To find a crystal among 11 crystals that contain magnesium with a band gap of 2.49 eV, within 0.10 eV, the candidates were calculated one by one with LDA, using VASP. These calculations were based on structures that had earlier been relaxed with r2SCAN.

The table below gives the mean atomic mass of every candidate, which was known beforehand.

| candidate | structure | mean atomic mass (u) |
|---|---|---|
| Mg2GeSnSe6 | R3 | 71.38 |
| MgO | R3m | 20.15 |
| Mg2TaPt3 | P4/mmm | 135.80 |
| MgV2O6 | C2/m | 24.69 |
| MgSiSnO5 | Amm2 | 31.39 |
| MgCdPb2As4 | I-4 | 106.35 |
| MgCdSi2P4 | I-4 | 39.60 |
| Sr2MgPd2 | C2/c | 82.48 |
| LaMg2Zn2 | I4/mmm | 63.66 |
| Mg2GeSnAs2P2 | C2 | 56.47 |
| MgCdSeS | Pmm2 | 61.94 |

Among crystals that contain magnesium, earlier results had shown that a higher mean atomic mass was mostly accompanied by a smaller band gap. I used this to choose the next candidate.

1. For the first candidate, LaMg2Zn2, the calculation gave a band gap of 0.00 eV.
2. To bring the value up, the search moved to a lower mean atomic mass: MgO, with 20.15 u, gave 3.50 eV.
3. A linear estimate from the last two results put the target near a mean atomic mass of 32.71 u. The closest remaining candidate was MgSiSnO5 (31.39 u), which gave 2.40 eV.

This crystal met the target within the tolerance, which concluded the search after three runs.